At which thickness of a hydrogen-capped film with (311) faces does the minimum direct gap of Ge (diamond) reach 2.44 eV, within 0.06 eV? Calculations with PBE in GPAW 26.7.0 answer this. Runs can be made at 3.5, 5.2, 7 and 8.7 Å only.

The first run, at 8.7 Å, gives 1.30 eV. A result that is too low at an extreme setting leaves settings on one side only. The search therefore continued with 7 Å. This run gave 1.60 eV. The target is still further on. The next run is made at 3.5 Å. It gives 2.41 eV. This is close enough to the target. The search took three runs in all.